# Using the strain along [1-100] under uniaxial stress to reach a given mean nearest-neighbour distance for ScTaSbP (P-6m2)

For ScTaSbP (P-6m2), which strain along [1-100] under uniaxial stress gives a mean nearest-neighbour distance of 2.5950 Å, to within 0.0003 Å? Calculations with PBEsol, run in VASP 6.6.1, will tell us. Calculations are possible at -2.4, -1.2, 0, +1.2 and +2.4 %, but not at any setting in between.

Starting at 0 %, we obtain 2.5942 Å. At this stage the value is too low. We know that stretching a crystal usually moves its atoms apart, so we move to +1.2 % and obtain 2.5949 Å. As this falls within the tolerance, we stop the search, having made two runs in total.